Matching a set maximum zone-centre phonon frequency without LO shift within crystals that contain cadmium

To find which of 12 crystals that contain cadmium reaches a maximum zone-centre phonon frequency without LO shift of 342.6 cm⁻¹ within 10.0 cm⁻¹, the maximum zone-centre phonon frequency without LO shift is calculated for one candidate after another with r2SCAN+D4 in the unnamed plane-wave code.

The mean nearest-neighbour distance of each candidate is known from previous calculations:

```
candidate                  mean nearest-neighbour distance (Å)
ZnCd2S3 (Imm2)                                          2.3972
CdS (wurtzite)                                          2.5346
Ca2CdO3 (P-3m1)                                         2.3655
SrCd2O3 (Immm)                                          2.2792
Mg3Zn2CdSe6 (P31m)                                      2.5014
CdHgS2 (R3m)                                            2.5419
Cd4SeS3 (P3m1)                                          2.5486
RbCdF3 (cubic perovskite)                               2.3855
SrZnCdAs2 (P3m1)                                        2.7367
Mg3Zn2CdSe3S3 (P31m)                                    2.4152
Cd2SeS (P4/mmm)                                         2.7719
CdS (zinc blende)                                       2.5356
```

Earlier results for crystals that contain cadmium show that those with a larger mean nearest-neighbour distance mostly have a lower maximum zone-centre phonon frequency without LO shift. This guides the choice.

The search starts with Ca2CdO3, which gives 509.7 cm⁻¹. The value is above the target, so Cd4SeS3 comes next. Its mean nearest-neighbour distance, 2.5486 Å, is larger, and its result is 297.6 cm⁻¹. A linear estimate from the last two results gives a mean nearest-neighbour distance of about 2.5098 Å. The closest remaining candidate is Mg3Zn2CdSe6 (2.5014 Å), which yields 297.1 cm⁻¹. Mg3Zn2CdSe6 does not follow the rule of thumb: its result moved away from the target. Other factors besides mean nearest-neighbour distance play a part. Since the value is below the target, a candidate with a smaller mean nearest-neighbour distance follows: Mg3Zn2CdSe3S3, at 2.4152 Å. Result: 347.5 cm⁻¹. This is the crystal sought, and the search ends.